Matching a required effective hole mass within a set of crystals that contain tellurium

Calculations with r2SCAN+rVV10 in VASP were run on one candidate at a time to find which of 10 crystals that contain tellurium had an effective hole mass of 1.616 mₑ, within 0.060 mₑ. The geometries had been relaxed with a different method, PBEsol, prior to these calculations. Values of minimum direct gap for each candidate, taken from earlier calculations, were as follows.

| candidate | structure | minimum direct gap (eV) |
|---|---|---|
| K2TeBr3Cl3 | R3m | 2.63 |
| SnTeO4 | Cmmm | 2.06 |
| Ge3TeSeS | Cm | 0.41 |
| InTlTe2 | I4/mcm | 0.77 |
| RbInTe2 | I4/mcm | 1.67 |
| AlInCu2Te4 | I-4 | 1.00 |
| LiSbTe2 | P-3m1 | 0.98 |
| Cs2TeBr3Cl3 | R3m | 2.71 |
| Na2TeBr3Cl3 | R3m | 2.61 |
| SiTeO4 | Cmmm | 0.99 |

Candidates were picked using a trend seen in earlier results for crystals that contain tellurium, where those with a larger minimum direct gap mostly showed a larger effective hole mass.

The first candidate was SnTeO4, with an effective hole mass of 0.621 mₑ.

Since the last result fell short of the target, Cs2TeBr3Cl3 was tried next, as its minimum direct gap of 2.71 eV was larger. It gave 1.691 mₑ.

A straight line through the last two results put the target at a minimum direct gap of about 2.66 eV. Of the remaining candidates, K2TeBr3Cl3 came nearest, with 2.63 eV, and it gave 1.488 mₑ.

The search ended without a match. Based on the results so far and the rule that guided the search, the wanted crystal was expected to have a minimum direct gap between 2.63 eV and 2.71 eV, but none of the untried candidates fell in that range. The closest result was that of Cs2TeBr3Cl3, at 1.691 mₑ.